### Searching among crystals that contain indium for a given formation energy

Which of 13 crystals that contain indium has a formation energy of -0.2377 eV/atom, within 0.0500 eV/atom? The formation energy is calculated with r2SCAN in VASP, one candidate at a time.

The volume per atom of each candidate is known from earlier calculations:

\begin{tabular}{lrr}
\hline
candidate & structure & volume per atom (Å³) \\
\hline
AlGaIn6N8 & P3m1 & 14.310 \\
AlIn5Sb4N2 & Pm & 26.356 \\
Al3Ga2InAs5P & Cm & 23.270 \\
LaInAu2O4 & C2/m & 17.152 \\
InAlSb2 & P3m1 & 32.249 \\
Al3GaIn2SbAs5 & Cm & 25.619 \\
In3CuSb2Se2 & P-4m2 & 29.684 \\
Ga2InAs3 & Imm2 & 24.558 \\
GaIn4BP6 & Cm & 22.124 \\
Sc2AlIn3N6 & C2/m & 11.566 \\
Sc2AlInN4 & P3m1 & 13.704 \\
Y2ScAl8InN12 & Cm & 12.048 \\
AlGaIn4As6 & Cm & 26.483 \\
\hline
\end{tabular}

Among crystals that contain indium, a larger volume per atom has mostly gone with a higher formation energy in earlier results, and the search uses this.

The calculation for Sc2AlInN4, the first candidate, yields -1.3304 eV/atom. The value falls short of the target, so the next candidate has a larger volume per atom. AlGaIn4As6, at 26.483 Å³, gives -0.4244 eV/atom. The linear estimate is a volume per atom of about 29.116 Å³. Of the remaining candidates, In3CuSb2Se2 comes closest with 29.684 Å³, and it gives -0.3523 eV/atom. Since that is too low, InAlSb2, with a larger volume per atom of 32.249 Å³, is next. Result: -0.2269 eV/atom. The crystal fits the target -0.2377 eV/atom. The search is finished.